Among 14 crystals of space group R3c, we look for a crystal whose effective hole mass equals 1.87 mₑ within 0.07 mₑ. Each candidate is calculated in turn with PBEsol in the unnamed code. Earlier calculations report the band gap of all candidates, and the table below summarises these values.

```
candidate,band gap (eV)
LiNbO3,3.502
LiTaSe3,0.556
YInO3,2.665
AlInS3,1.588
CrSbO3,1.424
ScInO3,2.845
TaAgS3,0.530
GaInS3,0.351
AlGaO3,3.894
ZrCdO3,2.616
AlInC3N6,2.356
GdGaO3,3.176
Li3BiSe3,2.044
GaBiS3,0.867
```

In earlier results for crystals of space group R3c, the effective hole mass is mostly larger where the band gap is larger. This guides which candidate we examine next.

A first calculation for GaBiS3 gives 0.52 mₑ. Since the result is too low, the next candidate has a larger band gap. For ScInO3 (2.845 eV), we obtain 1.85 mₑ. This crystal is the one sought, and the search ends.